## Finding the share of In replaced by Al for a target density in InP (zinc blende)

The question is at which share of In replaced by Al the density of InP (zinc blende) reaches 4.58 g/cm³, within 0.10 g/cm³. Calculations with MACE-MPA-0 in MACE answer it. Calculations are available only at 0, 25, 50, 75 and 100 %.

At 25 %, the first run gives 4.11 g/cm³. The value so far is too low. The direction of change is not yet known. A run at 50 % is made to find it. It gives 3.60 g/cm³. A straight line through the last two runs reaches the target at about 2 %. The nearest available setting is 0 %. It gives 4.53 g/cm³. This is within the tolerance of the target. The search stops here.